Finding a crystal with a chosen elastic constant C11 among crystals of space group P3m1 that contain oxygen

Among 11 crystals of space group P3m1 that contain oxygen, one with an elastic constant C11 of 212.56 GPa (tolerance 5.00 GPa) is sought. Each candidate is calculated separately, MACE-MPA-0 in MACE 0.3.16. The table lists the formation energy of each candidate, taken from earlier calculations.

```json
[
  {"candidate": "LuBiO3", "formation energy (eV/atom)": -2.5134},
  {"candidate": "NdYO3", "formation energy (eV/atom)": -3.5589},
  {"candidate": "MgZn4SnO6", "formation energy (eV/atom)": -1.6648},
  {"candidate": "MgHg3S2O2", "formation energy (eV/atom)": -0.6021},
  {"candidate": "GaCuO2", "formation energy (eV/atom)": -1.1616},
  {"candidate": "LuScAl2O6", "formation energy (eV/atom)": -3.2751},
  {"candidate": "LaYIn2O6", "formation energy (eV/atom)": -2.5517},
  {"candidate": "ZrHfSnPb3O9", "formation energy (eV/atom)": -2.2929},
  {"candidate": "Mg4GeSnO8", "formation energy (eV/atom)": -2.3198},
  {"candidate": "MgZn4CdO6", "formation energy (eV/atom)": -1.6785},
  {"candidate": "YScTi2O6", "formation energy (eV/atom)": -3.1445}
]
```

Among crystals of space group P3m1 that contain oxygen, a higher formation energy has mostly gone with a lower elastic constant C11 in earlier results. The search uses this to pick candidates. First candidate: MgZn4SnO6, elastic constant C11 151.92 GPa. The result is too low. Moving to a lower formation energy, LuBiO3 at -2.5134 eV/atom gives 197.98 GPa. Linear estimate: target near formation energy -2.7820 eV/atom. LaYIn2O6, at -2.5517 eV/atom, is closest among those left and gives 160.16 GPa. LaYIn2O6 went the wrong way despite its formation energy, so the formation energy alone does not decide. Continuing. To bring the value up, LuScAl2O6 is chosen for its lower formation energy (-3.2751 eV/atom). Result: 299.83 GPa. A straight line through the last two results puts the target at a formation energy of about -2.8231 eV/atom. Nearest remaining: YScTi2O6 (-3.1445 eV/atom), which gives 214.29 GPa. This crystal is the one that was looked for, and the search ends.